The question is which of 12 crystals that contain molybdenum reaches a basal-plane phonon-limited resistivity at 300 K of 26.71 μΩ cm, within 1.00 μΩ cm. Each candidate is calculated in turn, with r2SCAN in the unnamed code. Earlier calculations give the Drude plasma energy of each candidate. The table lists them.

| candidate | structure | Drude plasma energy (eV) |
|---|---|---|
| Nb2MoCN2 | P-6m2 | 2.65 |
| MoGe | WC type | 3.54 |
| Nb2Mo | P-3m1 | 8.15 |
| WMo2 | I4/mmm | 7.99 |
| Pt4Mo | I4/m | 4.06 |
| TaMo2 | P-3m1 | 7.40 |
| TiMo5 | P4/mmm | 6.46 |
| HfMoSi4 | P4/mmm | 4.97 |
| TiMoN | P3m1 | 4.99 |
| WMoN | R3m | 4.54 |
| Ta2VMo3 | P4/mmm | 7.63 |
| ZrMoC2 | P-6m2 | 3.07 |

Among crystals that contain molybdenum, a higher Drude plasma energy mostly goes with a lower basal-plane phonon-limited resistivity at 300 K, according to earlier results. We use this to choose the next candidate. First candidate: MoGe. Its basal-plane phonon-limited resistivity at 300 K comes out at 21.69 μΩ cm. Below the target. Next candidate: Nb2MoCN2, with a lower Drude plasma energy of 2.65 eV. Result: 27.28 μΩ cm. The run for Nb2MoCN2 gives 27.28 μΩ cm. The target is met. Total: two runs.